This section determines the pressure for which Al2GaN3 (P4/nmm) has a band gap of 2.456 eV, with a tolerance of 0.030 eV. The calculations were done with VASP at the PBEsol level. Calculations are available only at the following settings: 0, 5, 10 and 20 GPa.

The search starts at 0 GPa, with a result of 2.301 eV.

Starting from an end setting gave a result that is too low. The search therefore proceeds in the one direction left open, to 10 GPa, where the result is 2.585 eV.

A straight line through the last two points meets the target at about 5.5 GPa, so the next run is at 5 GPa, the nearest available setting. It gives 2.447 eV.

The deviation from the target is within the tolerance, which ends the search.